A target transverse speed of sound among crystals with the zinc-blende structure

Here the search runs over 12 crystals with the zinc-blende structure, seeking a transverse speed of sound of 2.90 km/s within 0.10 km/s. We compute one candidate at a time, with PET-MAD-S 1.6 in UPET 0.3.1.

For each candidate the mean atomic mass is known in advance, as shown in the following table.

```
candidate	mean atomic mass (u)
InAs	94.9
TiC	29.9
CuS	47.8
YN	51.5
AlP	29.0
InBi	161.9
MgO	20.2
InP	72.9
InN	64.4
CdO	64.2
InSb	118.3
NbC	52.5
```

In earlier results for crystals with the zinc-blende structure, candidates with a higher mean atomic mass have mostly had a lower transverse speed of sound, which points the search in a useful direction.

We start with TiC, whose transverse speed of sound comes out as 3.40 km/s.

Too high. The next candidate, YN, has a higher mean atomic mass (51.5 u) and gives 2.86 km/s.

This is the crystal we were looking for, and the search ends here.